# VGa (Cmcm): mean nearest-neighbour distance against biaxial strain in the (001) plane

Aim: find the biaxial strain in the (001) plane at which VGa (Cmcm) has a mean nearest-neighbour distance of 2.4803 Å (tolerance 0.0020 Å). Method: PBEsol, run in the unnamed plane-wave code. Only -1.5, -0.75, 0, +0.75 and +1.5 % can be run, and nothing else is available.

Run 1, at +1.5 %, gives 2.5248 Å.

As the value is too high and stretching a crystal usually moves its atoms apart, the search moves to 0 %. This gives 2.5053 Å.

A straight line through the last two runs reaches the target at about -1.92 %. Nearest available setting is -1.5 %, which gives 2.4790 Å.

That meets the target of 2.4803 Å within tolerance. No further runs needed.